We search for the pressure that gives ZnBeS2 (P-4m2) a volume per atom of 16.2 Å³ within 0.1 Å³. The volume per atom is calculated with SCAN in VASP 6.6.1. Only the settings 0, 1.5, 3 and 6 GPa are available for calculation.

Run 1 is at 0 GPa and gives 16.7 Å³. The search has so far given a value that is too high. We used the fact that pressure lowers the volume per atom to choose the next setting. That setting is 3 GPa. The result is 16.2 Å³. This is within the tolerance. The search is complete.